The aim was to find the strain along [010] under uniaxial stress at which the mean nearest-neighbour distance of Ga (Cmce) reached 2.5032 Å, within 0.0020 Å. Each run was a PBEsol calculation in GPAW. Only -2, -1, 0, +1 and +2 % were available as settings for the runs.

At 0 %, the first result was 2.4919 Å. The value so far was too low. Since stretching a crystal usually moves its atoms apart, the next run used +2 %, which gave 2.5135 Å. From the last two runs, a linear estimate placed the target near +1.0 %. The closest setting that could be used was +1 %, where the value was 2.5024 Å. The result matched the target of 2.5032 Å within the tolerance, and no further runs were made.

The following table records every run described above, in order of execution.

| strain (%) | mean nearest-neighbour distance (Å) |
|---|---|
| 0 | 2.4919 |
| 2 | 2.5135 |
| 1 | 2.5024 |